**Which of the crystals that contain nitrogen has the wanted band gap**

Aim: among 11 crystals that contain nitrogen, find one with a band gap of 1.61 eV, within 0.20 eV. Candidates are calculated one by one with HSE06+D3(BJ) in VASP. Crystal structures were relaxed with PBE before these calculations.

Known in advance for every candidate is its mean atomic mass, given here.

| candidate | structure | mean atomic mass (u) |
|---|---|---|
| Mg2SiSnN4 | I-4 | 31.4 |
| ZnSiN2 | Pna2_1 | 30.4 |
| MgSiN2 | Pna2_1 | 20.1 |
| CaZn2N2 | P-3m1 | 39.8 |
| ZnIn4SiN6 | Cm | 53.1 |
| Mg2ZnSi3N6 | P31m | 23.5 |
| MgSnN2 | P-6m2 | 42.8 |
| Zn2PbN2 | P-3m1 | 73.2 |
| GaN | wurtzite | 41.9 |
| GaN | rock salt | 41.9 |
| Zn2SiSnN4 | Pc | 41.7 |

Earlier results for crystals that contain nitrogen show that those with a higher mean atomic mass mostly have a smaller band gap. This guides the choice here, though the rule is drawn from crystals that contain nitrogen only.

1. First candidate: Mg2SiSnN4. It gives 3.27 eV.
2. Since the value is too high, MgSnN2 is chosen for its higher mean atomic mass of 42.8 u. Its result is 0.00 eV.
3. A straight line through the two latest results meets the target at a mean atomic mass of about 37.2 u. CaZn2N2 (39.8 u) is the nearest still untried, and it gives 1.74 eV.

This is the crystal that was looked for, so the search ends here.